Which of these 16 crystals that contain germanium comes to a volume per atom of 10.1 Å³, within 0.6 Å³? Each is calculated in turn with PBE using VASP.

The candidates and their known mean atomic masses are as follows.

| candidate | mean atomic mass (u) |
|---|---|
| Ca3Mn4Ge4 (I-43m) | 57.3 |
| GeSn4Pb3 (Pm) | 146.1 |
| Ni2Ir2SiGe (P3m1) | 100.4 |
| NdNiGe (Pnma) | 91.9 |
| Sc3NiGe3 (Pnma) | 58.8 |
| SiGeSn2S8 (Pmmm) | 49.6 |
| Hf3GeO8 (Cmmm) | 61.3 |
| TiGeO4 (I4_1md) | 30.7 |
| Mg2TiGeO6 (R3) | 26.5 |
| SiGeSn2C4 (P3m1) | 48.3 |
| La2AlNi7Ge2 (P2/m) | 71.7 |
| Si3GeSn2 (Imm2) | 65.7 |
| ErMnGe (Pnma) | 98.3 |
| LaAuGe (P6_3mc) | 136.2 |
| TbCoIrGe2 (P4/nmm) | 111.1 |
| Mg3ZnSi2Ge2N8 (P1) | 28.2 |

Previous work on crystals that contain germanium shows that their mean atomic masses and volumes per atom mostly increase together, which guides the selection.

First comes Sc3NiGe3, whose volume per atom is 17.8 Å³. To lower the result, we choose Mg2TiGeO6, whose mean atomic mass of 26.5 u is lower. The calculation gives 10.3 Å³. With a value this close to the target of 10.1 Å³, this crystal is the answer, found after two runs.